To find which of 8 crystals that contain gallium reaches a longitudinal speed of sound of 7.462 km/s within 0.100 km/s, calculations with PET-OMat-S in UPET are made candidate by candidate. Listed below is the mean nearest-neighbour distance of each candidate, taken from earlier calculations.

```
candidate,mean nearest-neighbour distance (Å)
AlGa2PN2 (I-4m2),2.038
HfTi5Ga4 (P4/m),2.624
AlGaBAs3 (P3m1),2.288
GaIn3As2N2 (Pm),2.265
GaInBP3 (Imm2),2.252
Ga3In4Sb4As3 (Cm),2.639
Al2Ga2PN3 (Cm),1.996
ScGaAu (P6_3mc),2.705
```

Since earlier results for crystals that contain gallium show a larger mean nearest-neighbour distance mostly going with a lower longitudinal speed of sound, the candidates are chosen accordingly.

First comes GaIn3As2N2, with a longitudinal speed of sound of 4.461 km/s.

With the result below the target, Al2Ga2PN3 is chosen for its smaller mean nearest-neighbour distance of 1.996 Å. It gives 7.473 km/s.

Since this is within the tolerance of the target value, this crystal is the one that was looked for, found after two runs.